## Crystals of space group P-6m2: locating a crystal with a prescribed formation energy

We searched 15 crystals of space group P-6m2 for a crystal whose formation energy equals -0.4348 eV/atom to within 0.0700 eV/atom, calculating one candidate at a time with PBEsol in SIESTA.

For each candidate, the volume per atom was already available from earlier calculations and is listed here.

```
candidate	volume per atom (Å³)
HfNb2WN4	10.60
Na2TlBC2	15.46
La4P2Te3	34.33
VWN2	9.34
Pb4Se3S	34.82
BaLu2Zr	29.67
Ca3NbAs2C	22.36
BaLu2Ti	27.82
Ge3Sn	26.34
TiWN2	9.80
NaLi2CuS2	15.20
Li2TaAgO4	12.76
BaLu2Hf	29.08
NbVCN	11.50
Nb4WC2N3	10.75
```

Earlier results for crystals of space group P-6m2 had shown a tendency for those with a larger volume per atom to have a higher formation energy as well, and the search made use of this.

The search began with Nb4WC2N3, which gave -1.0671 eV/atom.

The value was below the target. A crystal with a larger volume per atom, NaLi2CuS2 at 15.20 Å³, was calculated next and yielded -0.8017 eV/atom.

According to a linear estimate, the target corresponded to a volume per atom of about 21.35 Å³. The next candidate was Ca3NbAs2C (22.36 Å³), which gave -0.3993 eV/atom.

With this result, the crystal that was looked for had been found.